### FeCo2Pt (Cm): setting the uniaxial stress by strain along [001] under uniaxial stress

At which strain along [001] under uniaxial stress does the uniaxial stress of FeCo2Pt (Cm) reach -3.320 GPa, within 0.500 GPa? Calculations with PBE in VASP answer this. Runs are possible only at -1.5, -0.75, +0.75 and +1.5 %.

The search begins at -0.75 %, with a result of -2.263 GPa.

So far the result is too high. Because more stretching needs more tensile stress, the search turns to -1.5 %. The run there gives -4.575 GPa.

Between -1.5 % and -0.75 % lies the target, -3.320 GPa, but neither of these neighbouring settings comes within the tolerance. -0.75 % gives the closest result, -2.263 GPa. Interpolating linearly between the two results gives an estimate of about -1.09 %.